Using PET-MAD-S 1.6 in UPET, the Debye temperature was computed candidate by candidate to find, among 14 crystals that contain aluminium, one at 329.5 K within 10.0 K.

Each candidate is listed below together with its known mean atomic mass.

```
candidate,structure,mean atomic mass (u)
NbAlPtRu,P4mm,104.01
Al5Sb3As2,I-4m2,65.00
Al3As2P,I-4m2,43.63
Al2GaP3,P3m1,36.10
AlInBSb3,Cm,86.32
La3AlP,Pm-3m,94.94
AlCu2Ru,P-3m1,63.79
Al3Ga2InP5N,Cm,42.01
Al3InAs4,P-43m,61.93
Al2B4P5N,Cm,22.17
AlGaS3,Cc,38.58
Al2CuAg,Pmm2,56.34
AlGaPN,Pc,35.42
Ti4AlInC2,P-6m2,44.66
```

Earlier results for crystals that contain aluminium showed that those with a higher mean atomic mass mostly had a lower Debye temperature. This trend guided the choice of candidates.

The search started with Al3As2P and obtained 422.9 K. The value lay above the target, and the search moved to a higher mean atomic mass. The candidate Al2CuAg, with a mean atomic mass of 56.34 u, gave 349.2 K. The last two results, joined by a straight line, pointed to a mean atomic mass of about 59.74 u. Among those left, Al3InAs4 was closest at 61.93 u, and it gave 329.7 K. This crystal was accordingly the one sought, and no further candidates were examined after three runs.